**Which of the crystals of space group P6_3mc has the wanted shear modulus**

We search 8 crystals of space group P6_3mc for one with a shear modulus of 24.14 GPa, within 2.00 GPa. Each candidate is calculated separately with PET-OMAD-S+D3(BJ) in UPET 0.3.1. Earlier calculations give the mean nearest-neighbour distance of each candidate. They are listed below.

```
candidate  mean nearest-neighbour distance (Å)
Mg3TeSe2                                 2.574
SiSnC2                                   1.944
NaCdP                                    2.604
MgZnSe2                                  2.447
Zn3TeSe2                                 2.443
TiSiC2                                   1.908
HfSiC2                                   1.939
Al2SeS                                   2.367
```

In crystals of space group P6_3mc, a lower shear modulus mostly goes with a larger mean nearest-neighbour distance, according to earlier results. This guides the search.

First candidate: TiSiC2, with 75.44 GPa.

Above target. Zn3TeSe2 has a larger mean nearest-neighbour distance, 2.443 Å, and gives 25.44 GPa.

That matches 24.14 GPa. The search ends after two runs.